This section searches 11 crystals with the zinc-blende structure for one whose density is 5.409 g/cm³, within 0.100 g/cm³. Each candidate is calculated in turn with revPBE+D4 in GPAW.

The following table lists the candidates and their mean atomic masses, which are already known.

```
candidate  mean atomic mass (u)
CdTe                     120.00
BeSe                      43.99
BeS                       20.54
MnS                       43.50
YN                        51.46
GaF                       44.36
HgSe                     139.78
BAs                       42.87
ZnSe                      72.18
BeTe                      68.31
CuI                       95.22
```

The search is guided by earlier results for crystals with the zinc-blende structure, in which those with a higher mean atomic mass mostly also have a higher density.

The first result is that of BeS: 2.452 g/cm³.

This is below the target, and CdTe is chosen next for its higher mean atomic mass of 120.00 u. It yields 5.834 g/cm³.

A straight line through the last two results puts the target at a mean atomic mass of about 107.50 u. Of the candidates left, CuI comes nearest (95.22 u), and it gives 5.902 g/cm³.

Contrary to the rule of thumb, CuI lies further from the target, which shows that the mean atomic mass alone does not decide the result. The search goes on. With the value too high, a candidate with a lower mean atomic mass follows. ZnSe, whose mean atomic mass is 72.18 u, gives 5.329 g/cm³.

This matches the target of 5.409 g/cm³, so the search stops with this crystal.